Which of the crystals of space group R3m has the wanted band gap

The target is a band gap of 1.366 eV, within 0.080 eV. There are 14 crystals of space group R3m to choose from. Candidates are calculated one by one, using PBE in ABINIT 10.8.3.

We start from known values. Earlier calculations give the formation energy of all candidates, listed here.

```
candidate    formation energy (eV/atom)
Al4SnC2                            0.08
CdHgTeS                           -0.29
Mg2AsI                            -0.66
MgPbSeS                           -0.89
InB3P4                            -0.15
CsGeCl3                           -1.41
Ga2Cu2Pt                          -0.11
KNbO3                             -2.52
GaIn3Sb2As2                       -0.17
SiSn3                              0.12
CdZnS2                            -0.71
GaAlP2                            -0.53
AlGaPN                            -0.38
Mg2AsBr                           -0.76
```

For crystals of space group R3m, earlier results link two properties. When the formation energy is higher, the band gap is mostly smaller. The search follows this trend.

The search begins with CdHgTeS. The band gap is 0.000 eV. That is too low. So the next crystal should have a lower formation energy. The choice is CsGeCl3, with a formation energy of -1.41 eV/atom. It gives 2.089 eV. A straight line through the last two results puts the target at a formation energy of about -1.02 eV/atom. Among the crystals left, MgPbSeS comes nearest, at -0.89 eV/atom. It gives 0.838 eV. The search ends here without a match. The results so far and the guiding rule place the wanted formation energy between -1.41 eV/atom and -0.89 eV/atom. No untried candidate falls in that range. The closest result came from MgPbSeS, with 0.838 eV.